**The search for a given mean nearest-neighbour distance among crystals that contain oxygen**

The question considered here is which of 10 crystals that contain oxygen reaches a mean nearest-neighbour distance of 1.051 Å to within 0.040 Å. Calculations in SevenNet 0.13.0 with SevenNet-l3i5+D3(BJ) address it, candidate by candidate. The mean atomic mass of each candidate is already known and is listed in the following table.

| candidate | mean atomic mass (u) |
|---|---|
| H2O (C222_1) | 6.00 |
| AlNO4 (I-4) | 17.50 |
| Si3GeO8 (P2/m) | 23.74 |
| Bi2O3 (Fd-3m) | 93.19 |
| ScAlIn2O6 (R3) | 39.76 |
| SrAl2SnO6 (R32) | 35.63 |
| La5YO9 (R3) | 61.83 |
| In2O3 (R-3) | 55.53 |
| Sc4GeO8 (C2/m) | 29.27 |
| RbLuO2 (R-3m) | 73.11 |

For crystals that contain oxygen, previous results suggest that the mean atomic mass and the mean nearest-neighbour distance tend to rise together: those with a higher mean atomic mass mostly have a larger mean nearest-neighbour distance. This serves as a guide in the present search.

1. Starting with ScAlIn2O6, the calculated mean nearest-neighbour distance is 1.992 Å.
2. The result is above the target, which points to a crystal with a lower mean atomic mass. For H2O, with a mean atomic mass of 6.00 u, the value obtained is 1.077 Å.

As this value is within the tolerance of the target, the search is concluded, and this crystal is the one sought.